**Searching among crystals that contain selenium for a chosen formation energy**

Our question is which of 8 crystals that contain selenium has a formation energy of -0.64 eV/atom, allowing a tolerance of 0.02 eV/atom. We calculate the formation energy with LAK in VASP, one candidate after another. For each candidate the mean atomic mass is known in advance, as the following table shows.

| candidate | structure | mean atomic mass (u) |
|---|---|---|
| LiAlSe2 | R3m | 48.0 |
| Be4SeS3 | P-43m | 26.4 |
| CsPt2Se3 | R-3m | 126.7 |
| CdPbSeS | Pmm2 | 107.7 |
| SrHfSe3 | cubic perovskite | 100.6 |
| LiTaCu2Se4 | P-42m | 78.9 |
| Li5TaSe5 | C2/m | 55.5 |
| Pb4TeSe2S | I4/mmm | 143.3 |

We can let earlier results guide the search. Among crystals that contain selenium, those with a higher mean atomic mass have mostly also shown a higher formation energy.

For CsPt2Se3, the first candidate, the result is -0.83 eV/atom.

To bring the value up toward the target, we pick a crystal with a higher mean atomic mass, namely Pb4TeSe2S with 143.3 u. It yields -0.65 eV/atom.

This crystal therefore meets the target of -0.64 eV/atom within the tolerance, and the search stops after two runs.